### NbN (rock salt): setting the density by pressure

The question is which pressure brings the density of NbN (rock salt) to 8.545 g/cm³, within 0.010 g/cm³. Calculations with PET-OMAD-S in UPET 0.3.1 answer it. Runs are possible only at 0, 4, 8 and 12 GPa.

The search starts at 0 GPa. The result is 8.455 g/cm³.

The value so far is too low. It is known that pressure raises the density. This points to 8 GPa. The run there gave 8.646 g/cm³.

A straight line through the last two results points to roughly 3.8 GPa. The next run uses 4 GPa, the nearest setting. It yields 8.548 g/cm³.

This is within the tolerance. The search ends.